# Finding the strain along [010] under uniaxial stress that gives Hf3Nb4C3N4 (Cm) the wanted volume per atom

The question here is what strain along [010] under uniaxial stress brings the volume per atom of Hf3Nb4C3N4 (Cm) to 11.635 Å³, to within 0.004 Å³. Calculations with SevenNet-l3i5 in SevenNet answer it. For this check, the available settings are -1, -0.5, 0, +0.5 and +1 %, so the answer has to come from one of those.

Starting point 0 %, result 11.613 Å³.

The value so far is too low. Since stretching a crystal usually gives it more volume, the next run goes to +0.5 %, which gives 11.636 Å³. Good enough. The search ends here, after two runs in total.